### Search over thickness of a film with (11-20) faces for a target minimum direct gap of MgZnSe2 (P3m1)

For MgZnSe2 (P3m1), I searched for the thickness of a film with (11-20) faces that brings the minimum direct gap to 2.39 eV ± 0.03 eV. All runs used revPBE+D3 in GPAW 26.7.0. Before these calculations, I relaxed all structures with PBE. Calculations can be carried out at 4.1, 6.2, 8.3 and 10.4 Å and at no other setting.

I began with a run at 4.1 Å, which gave 3.03 eV. Because the first result was too high at the extreme setting, only one side of the range is left to search. I took 6.2 Å next and obtained 2.46 eV.

The direction was right, the step too small. At 8.3 Å I obtained 2.38 eV. The result lies within the tolerance of the target, so no further runs are needed.